Target electron affinity within films that contain silver

Target: an electron affinity of 4.31 eV within 0.07 eV, among 9 films that contain silver. Each candidate is calculated in turn with LDA in VASP 6.6.1. Before these calculations, all structures were relaxed with r2SCAN.

The band gap of the candidates, from earlier calculations:

```
candidate       crystal structure                     film  band gap (eV)
CsAgCl2(001)                 Cmcm                    5.5 Å          2.703
InAgSe2(110)                I-42d                    8.6 Å          1.020
LiAgCl2(10-10)               R-3m                    7.5 Å          2.115
AgCl(001)                       –  11 Å, Ag at the surface          0.862
InAgS2(010)                Pna2_1                   16.3 Å          0.816
CuAgCl2(001)                    –  11 Å, Cu at the surface          0.332
NaAgCl2(001)                    –  11 Å, Na at the surface          1.574
TlAgTe(010)                  Pnma                    9.7 Å          0.884
TlAgSe(010)                  Pnma                   11.5 Å          0.920
```

For films that contain silver, earlier results link a larger band gap mostly to a smaller electron affinity. The choice of candidates follows this.

Candidate 1 is AgCl(001), with an electron affinity of 4.99 eV. The result is too high, which points to a larger band gap. The next candidate is therefore NaAgCl2(001), with a band gap of 1.574 eV, and it gives 3.44 eV. The last two results, joined linearly, point to a band gap of about 1.174 eV. Of those left, InAgSe2(110) is closest (1.020 eV). Result 4.85 eV. No match found. The wanted crystal should have a band gap from 1.020 eV to 1.574 eV, and none of the remaining candidates lies there. The nearest result was that of InAgSe2(110), 4.85 eV.